**Search over strain along [0001] under uniaxial stress for a chosen volume per atom of Zn2Hg2Te2SeS (P3m1)**

Runs with PBEsol in VASP are used to find the strain along [0001] under uniaxial stress at which Zn2Hg2Te2SeS (P3m1) reaches a volume per atom of 27.146 Å³. A deviation of up to 0.040 Å³ is accepted. Calculations are available only at -3, -1.5, 0, +1.5 and +3 %.

The starting point is 0 %. There the value is 27.504 Å³. A result that is too high calls for a change of setting. The change is chosen because stretching a crystal usually gives it more volume. -1.5 % is taken next. It yields 27.328 Å³. A straight line through the last two runs reaches the target at about -3.1 %. The nearest available setting is -3 %. It gives 27.159 Å³. The tolerance is met. The search took three runs in total.

Below, each run appears as one row. The rows follow the order in which the runs were made.

```
strain (%),volume per atom (Å³)
0,27.504
-1.5,27.328
-3,27.159
```